We look for a crystal with a mean nearest-neighbour distance of 2.7768 Å, give or take 0.0300 Å, among 14 crystals of space group R-3m. The mean nearest-neighbour distance is computed for one candidate after another, with PET-MAD-S 1.6 in UPET. The mean atomic mass of each candidate is known beforehand and is shown below.

```
candidate	mean atomic mass (u)
MoGeO2	50.1
Ti5SiN8	27.1
Hf5SiN8	73.8
Zr5SiN8	42.6
Hg2SeS	128.1
Ba2N	96.2
Sc4Zn2CuIr	70.8
Ti3Nb2N5	39.9
TiGe	60.2
YSc2Al2N5	30.3
NaTlF4	50.6
CuScO2	35.1
TaSiC2	58.3
Ti4C3N	30.2
```

In earlier results for crystals of space group R-3m, the ones whose mean atomic mass is higher mostly have a mean nearest-neighbour distance that is larger, so the mean atomic mass is a useful guide here.

The search begins with NaTlF4. Its mean nearest-neighbour distance is 2.2261 Å. Below the target. Ba2N has a higher mean atomic mass, 96.2 u, and gives 2.7574 Å. So this is the one, and no further candidates need checking.